Finding the pressure that gives Ni3Sn (Fm-3m) a chosen Fermi velocity

The task is to find the pressure at which Ni3Sn (Fm-3m) has a Fermi velocity of 5.072 ×10⁵ m/s, within 0.020 ×10⁵ m/s. Calculations with v2-sregTM, run in VASP 6.6.1, provide the answer. These calculations start from structures that had already been relaxed with r2SCAN. The available runs cover 0, 4, 8 and 16 GPa and nothing in between.

The first run, at 4 GPa, gives 4.767 ×10⁵ m/s.

That is too low, and a single run does not show which way to go, so a second run follows at 8 GPa. It gives 4.873 ×10⁵ m/s.

The last two results, joined by a straight line, suggest about 15.5 GPa. At 16 GPa, the nearest setting on offer, the value is 5.065 ×10⁵ m/s.

This lies close enough to the target to end the search.

Listed below, in order of execution, are the runs that the text has just walked through.

```
pressure (GPa)  mean Fermi velocity (×10⁵ m/s)
4                                        4.767
8                                        4.873
16                                       5.065
```